We calculate the formation energy of 11 crystals of space group P-3m1 that contain oxygen with PBE in the unnamed plane-wave code, one candidate at a time, until one comes within 0.070 eV/atom of -2.902 eV/atom.

Earlier calculations give the mean nearest-neighbour distance of all candidates, collected in the following table.

| candidate | mean nearest-neighbour distance (Å) |
|---|---|
| BaSr2MgSi2O8 | 1.87 |
| AlInCu2O4 | 1.92 |
| Sr3Zr2NbO9 | 2.22 |
| Cu2GeSnO4 | 1.93 |
| HfCu2GeO4 | 1.92 |
| ScAlAg2O4 | 2.06 |
| BaSr2MgGe2O8 | 1.95 |
| BaSr2MgSn2O8 | 2.09 |
| Sr3Nb2CdO9 | 2.14 |
| MgHfCu2O4 | 1.89 |
| LaGa2BiO6 | 2.04 |

The search draws on a trend seen in earlier results for crystals of space group P-3m1 that contain oxygen: a larger mean nearest-neighbour distance mostly comes with a lower formation energy.

The first candidate is HfCu2GeO4, and its formation energy comes out at -1.322 eV/atom. We need to come down, so we try Sr3Zr2NbO9, whose mean nearest-neighbour distance of 2.22 Å is larger. The calculation gives -3.084 eV/atom. We need to go up, so we try Sr3Nb2CdO9, whose mean nearest-neighbour distance of 2.14 Å is smaller. The calculation gives -2.631 eV/atom. Summary of the search: the results so far, together with the rule that steered it, place the wanted mean nearest-neighbour distance between 2.14 Å and 2.22 Å. None of the candidates left untried falls within those bounds, so the search ends with no match. The closest value came from Sr3Zr2NbO9, at -3.084 eV/atom.